Which of these 9 crystals of space group C2 that contain oxygen has a volume per atom of 13.014 Å³, within 0.100 Å³? I calculated the volume per atom with r2SCAN+rVV10 in the unnamed plane-wave code, one candidate at a time.

The candidates, with their known mean atomic mass:

| candidate | mean atomic mass (u) |
|---|---|
| Li4GeCO6 | 17.4 |
| Li4ZrCO6 | 18.9 |
| Li2TaNbO6 | 38.4 |
| V2MnCdO7 | 34.7 |
| Li4TiCO6 | 15.3 |
| LaYNb2O8 | 45.1 |
| ZrWO5 | 50.7 |
| Li4VCO6 | 15.6 |
| Li4HfCO6 | 26.2 |

The choice follows a trend seen earlier among crystals of space group C2 that contain oxygen, where a higher mean atomic mass mostly goes with a larger volume per atom.

First candidate: Li4GeCO6, with 9.595 Å³. Too low. I moved to Li2TaNbO6, whose mean atomic mass is higher at 38.4 u, and got 11.730 Å³. To bring the value up I chose ZrWO5, with a higher mean atomic mass (50.7 u). It gives 14.321 Å³. By a straight line through the two latest results, the target lies near a mean atomic mass of 44.5 u. So next is LaYNb2O8, at 45.1 u: 12.974 Å³. This crystal is the match, and the search is finished after four runs.